### Finding the thickness of a film with (110) faces that gives Fe (bcc) a target net spin moment per atom

This work finds, by PBEsol calculations with FLEUR, the thickness of a film with (110) faces for which the net spin moment per atom of Fe (bcc) equals 2.452 μB to within 0.020 μB. Prior to these calculations, the geometries were relaxed using PBE. We considered exclusively the values 4, 8, 12 and 16 Å.

The first run, at 12 Å, gives 2.322 μB. The value falls short of the target. Since a single run gives no direction, we try 4 Å next, obtaining 2.633 μB. The target lies between the results at 4 Å and 12 Å, so 8 Å is next. It gives 2.444 μB. The result agrees with the target of 2.452 μB within the tolerance, and the search is complete.

In order of execution, the calculations discussed above are as follows.

\begin{tabular}{lr}
\hline
thickness (Å) & net moment per atom (μB) \\
\hline
12 & 2.322 \\
4 & 2.633 \\
8 & 2.444 \\
\hline
\end{tabular}